## Gold-doped crystals that contain nitrogen with a target gap between filled and empty levels: a computational search

To identify which of 8 gold-doped crystals that contain nitrogen has a gap between filled and empty levels of 0.49 eV within 0.02 eV, we compute the gap between filled and empty levels of individual candidates sequentially with r2SCAN in the unnamed plane-wave code. The change in volume per atom of each candidate, known from earlier calculations, is listed below.

| candidate | crystal structure | defect | change in volume (%) |
|---|---|---|---|
| GaN | wurtzite | Au-doped, cell of 36 atoms | 2.0 |
| Si2N2O | Cmc2_1 | Au-doped, cell of 40 atoms | 1.4 |
| Si3N4 | P6_3/m | Au-doped, cell of 42 atoms | 1.9 |
| Hf3N4 | I-43d | Au-doped, cell of 28 atoms | 1.7 |
| Mg2InSbN4 | Pmn2_1 | Au-doped, cell of 32 atoms | 1.5 |
| Ge3N4 | P6_3/m | Au-doped, cell of 42 atoms | 0.4 |
| MgCN2 | P6_3/mmc | Au-doped, cell of 72 atoms | 1.2 |
| ZnGeN2 | Pna2_1 | Au-doped, cell of 32 atoms | 2.0 |

The choice of the next candidate is informed by earlier results for gold-doped crystals that contain nitrogen, in which the gap between filled and empty levels tends to be smaller where the change in volume per atom is larger.

For the first candidate, Au-doped Si3N4, the calculation yields 0.44 eV. With the result too low, Au-doped Hf3N4 is selected for its smaller change in volume per atom (1.7 %). Its calculated value is 0.00 eV. Contrary to the rule of thumb, Au-doped Hf3N4 moved the result away from the target. Evidently the change in volume per atom does not account for everything, and the search goes on. With the result too low, Au-doped Ge3N4 is selected for its smaller change in volume per atom (0.4 %). Its calculated value is 0.49 eV. Its result meets the target of 0.49 eV, so this is the crystal that was looked for.